Density of WMoO6 (P4/mmm) as a function of pressure

Calculations with PBEsol in VASP 6.6.1 locate the pressure that brings the density of WMoO6 (P4/mmm) to 5.95 g/cm³, within 0.01 g/cm³. The computed data cover only the settings 0, 4, 8 and 12 GPa.

The first run, at 0 GPa, gives 5.69 g/cm³. With the current value too low, the search moves to 4 GPa, because pressure raises the density. This setting gives 5.78 g/cm³. A straight line through the last two runs reaches the target at about 11.6 GPa, and the nearest available setting, 12 GPa, gives 5.96 g/cm³. The result matches the target of 5.95 g/cm³ within the tolerance, so the search ends after three runs.